## Search among crystals of four elements for a wanted band gap

Target band gap 3.735 eV, tolerance 0.200 eV, among 9 crystals of four elements. Calculations one candidate at a time, G0W0@PBEsol in VASP 6.6.1. The structures used here were first relaxed with PBEsol.

The table gives the known mean atomic mass of each candidate.

| candidate | mean atomic mass (u) |
|---|---|
| Cu3TeS3Cl (R3m) | 56.23 |
| HfNbNO3 (P2_1) | 55.57 |
| AlIn2As2P (I-4m2) | 72.91 |
| Na2TeH2O (Pm) | 31.93 |
| CaLiAlF6 (P312) | 20.89 |
| CsKPtF6 (F-43m) | 53.45 |
| ScAl2B3N6 (P31m) | 17.95 |
| Li2ZnGeO4 (C2/m) | 26.99 |
| Sc2TaNbO8 (P2) | 40.98 |

The choice of candidate relies on earlier results for crystals of four elements, in which a higher mean atomic mass mostly came with a smaller band gap.

Starting with AlIn2As2P, the band gap comes out as 1.289 eV. A lower mean atomic mass should raise the result. Candidate HfNbNO3 (55.57 u) gives 3.692 eV. The target was 3.735 eV, and this crystal meets it. Search stopped after two runs.